We search 9 crystals that contain zirconium for a formation energy of -0.91 eV/atom, with a tolerance of 0.07 eV/atom, calculating one candidate at a time with revPBE in Quantum ESPRESSO.

The mean atomic mass needs no calculation, as it is known for all candidates. It is shown in the table below.

```json
[
  {"candidate": "Zr3Si (Cu3Au type)", "mean atomic mass (u)": 75.4},
  {"candidate": "Zr6SiSnB (P-6)", "mean atomic mass (u)": 78.3},
  {"candidate": "ZrO2 (P4_2/nmc)", "mean atomic mass (u)": 41.1},
  {"candidate": "ZrC (rock salt)", "mean atomic mass (u)": 51.6},
  {"candidate": "ZrN (rock salt)", "mean atomic mass (u)": 52.6},
  {"candidate": "ZrRu (CsCl type)", "mean atomic mass (u)": 96.1},
  {"candidate": "ZrPtRuSi2 (I-4m2)", "mean atomic mass (u)": 88.7},
  {"candidate": "ZrO (rock salt)", "mean atomic mass (u)": 53.6},
  {"candidate": "Zr3Hf (Cu3Au type)", "mean atomic mass (u)": 113.0}
]
```

For crystals that contain zirconium, previous calculations suggest that the mean atomic mass and the formation energy tend to rise together. We choose the next candidate on that basis.

1. The first candidate is ZrRu, whose formation energy comes out at -0.65 eV/atom.
2. The value lies above the target, and the next choice is therefore ZrPtRuSi2, with a lower mean atomic mass of 88.7 u. Its result is -0.85 eV/atom.

This crystal meets the requirement, so no further candidates need to be checked.